### Searching films with (001) faces that contain selenium for a chosen electron affinity

Using GPAW with HSE06@PBE, the electron affinity is calculated for one candidate at a time, to find which of 11 films with (001) faces that contain selenium has a value of 2.95 eV, within 0.08 eV. The crystal structures used here had been relaxed beforehand with a different method, r2SCAN. Earlier calculations give the band gap for every candidate, as shown in the following table.

```
candidate,crystal structure,film,band gap (eV)
HfSe2(001),P2_1/c,9.9 Å,1.821
RbBSe3(001),P2_1/c,5.9 Å,2.570
KHgSe(001),C2/m,21.7 Å,1.337
LuAgSe2(001),P2_12_12_1,13.4 Å,2.295
CaSe(001),rock salt,14.7 Å,3.317
RuSe2(001),Pa-3,6.0 Å,1.342
Pb2TeSe(001),C2/m,7.3 Å,0.668
Pb4TeSe2S(001),C2/m,14.2 Å,1.642
MgSe(001),rock salt,10.9 Å,2.929
PtSnSe(001),P2_13,12.7 Å,0.880
Cs2Se(001),Pnma,10.7 Å,2.312
```

Earlier results for films with (001) faces that contain selenium show that those with a larger band gap mostly have a lower value of the electron affinity. This was used to guide the choice of candidates.

1. Starting with RuSe2(001), the electron affinity comes out as 4.10 eV.
2. The result lies above the target, so LuAgSe2(001) is tried next, as its band gap is larger (2.295 eV). It gives 4.15 eV.
3. With LuAgSe2(001), the value moved away from the target instead of closer, which shows that the band gap does not decide everything. The search therefore continues. Since the result is above the target, a crystal with a larger band gap is chosen next. This is CaSe(001), whose band gap is 3.317 eV, and it gives 2.04 eV.
4. The last two results give a straight line. The target lies at a band gap of about 2.876 eV. Of the candidates left, MgSe(001) is closest (2.929 eV). It gives 2.99 eV.

With this value inside the tolerance, this crystal is the one that was looked for.